Among 11 films that contain tin, one with an electron affinity of 4.8 eV, within 0.1 eV, is sought. The electron affinity is obtained with r2SCAN in GPAW, one candidate per run. All structures had previously been relaxed with PBE. The band gap of each candidate is known from earlier calculations and is listed below.

```
candidate        crystal structure                     film  band gap (eV)
HfSnO4(010)                 P2_1/m                    7.0 Å            3.4
Si3GeSn2(010)                   Cm          4.1 Å, H-capped            2.0
Si3Sn(11-20)                   R3m          8.1 Å, H-capped            1.4
Si2Sn(11-20)                 P-3m1          4.1 Å, H-capped            2.2
GeSn(110)              zinc blende         11.0 Å, H-capped            0.6
Cu2SnS3(010)                    Cc                    5.8 Å            0.2
TiSnSe4(110)                  Imma                    5.3 Å            0.7
SiGeSn(010)                     Cm          4.2 Å, H-capped            2.1
Ge2SnTe3(11-20)                  –  13 Å, Sn at the surface            0.3
SiGeSn2(110)                  C2/m         18.3 Å, H-capped            0.5
SnSe(001)                rock salt                   12.0 Å            0.7
```

The candidates are films that contain tin. For such films that contain tin, earlier results link a larger band gap with a smaller electron affinity in most cases. The choice relies on this link.

The first candidate is SnSe(001), with an electron affinity of 3.6 eV. The value falls short of the target, so the search moves to a smaller band gap. Ge2SnTe3(11-20), at 0.3 eV, gives 3.9 eV. The result is too low, so the next candidate has a smaller band gap: Cu2SnS3(010), at 0.2 eV. It gives 4.8 eV. The value falls inside the tolerance. This is the crystal the search was for.